I searched for the biaxial strain in the (001) plane at which the effective hole mass of Ga2In6Se5S3 (Pm) comes to 0.225 mₑ, with a tolerance of 0.004 mₑ, running PBE+D3(BJ) in VASP. For this I'm restricted to runs at -2.4, -1.6, -0.8 and 0 %.

My first run was at 0 %, which gives 0.194 mₑ. A run at one limit of the range gave a value that is too low. The search can only move inward from there. Next comes −0.8 %, with a result of 0.225 mₑ. Since this is within the tolerance, I ended the search here.